Among 14 crystals that contain lead, which one reaches a formation energy of −0.5977 eV/atom, within 0.1000 eV/atom? We calculate the formation energy with PBEsol in VASP, candidate by candidate. For each candidate, earlier calculations provide the volume per atom. These values are collected below.

<table>
<tr><th>candidate</th><th>volume per atom (Å³)</th></tr>
<tr><td>Si2GePbO8 (C2/m)</td><td>9.637</td></tr>
<tr><td>HgRu4Pb (P-6m2)</td><td>16.177</td></tr>
<tr><td>BaZr2PbO6 (Pm)</td><td>14.631</td></tr>
<tr><td>CaVPbO4 (I4mm)</td><td>12.538</td></tr>
<tr><td>Pb5Se3S2 (I4/mmm)</td><td>27.358</td></tr>
<tr><td>TaRuPb2O6 (Pmm2)</td><td>12.783</td></tr>
<tr><td>ZrTiPb2O6 (P4/mcc)</td><td>13.017</td></tr>
<tr><td>Cs2CdPbBr6 (Fm-3m)</td><td>36.525</td></tr>
<tr><td>Li2GePbS4 (P-42_1m)</td><td>21.658</td></tr>
<tr><td>Co2NiPbO4 (P2/m)</td><td>10.803</td></tr>
<tr><td>ZrHfPb2O6 (R3m)</td><td>14.312</td></tr>
<tr><td>GePb2S3 (P-3m1)</td><td>23.347</td></tr>
<tr><td>ZnPbSbAs (I2_12_12_1)</td><td>29.286</td></tr>
<tr><td>Si14GePb (P-42m)</td><td>21.123</td></tr>
</table>

Among crystals that contain lead, a larger volume per atom mostly goes with a higher formation energy. Earlier results show this. It guides which candidate to try next.

We calculate BaZr2PbO6 first. Its formation energy is −2.9793 eV/atom.

The result is too low. ZnPbSbAs has a larger volume per atom, namely 29.286 Å³. It comes out at 0.0697 eV/atom.

The linear estimate from the last two results is a volume per atom of about 26.078 Å³. Among the remaining candidates, Pb5Se3S2 is nearest, with 27.358 Å³. The result is −0.5380 eV/atom.

This is the crystal we were looking for. Its result matches the target, −0.5977 eV/atom.